The task: among 9 crystals of space group F-43m that contain rhenium, find one with an elastic constant C11 of 175.62 GPa, give or take 3.00 GPa. Each candidate is calculated separately with MACE-MPA-0, using MACE. From earlier calculations we already know the formation energy of every candidate:

```
candidate  formation energy (eV/atom)
HfTaZnRe                      −0.1696
GaNiPtRe                       0.1305
MgTaZnRe                       0.0792
ScTaZnRe                      −0.1723
YTaZnRe                        0.0289
Zn4GaRe                        0.2896
Mg4GaRe                        0.5736
Be4GaRe                       −0.0748
CoCuRePb                       0.7814
```

Earlier results for crystals of space group F-43m that contain rhenium show that those with a higher formation energy mostly have a lower elastic constant C11. We use this to guide the choice.

Starting with MgTaZnRe, we get 189.25 GPa. Since the result exceeds the target, the next candidate has a higher formation energy. This is GaNiPtRe (0.1305 eV/atom), which gives 175.17 GPa. That matches the target of 175.62 GPa, so the search ends with this crystal.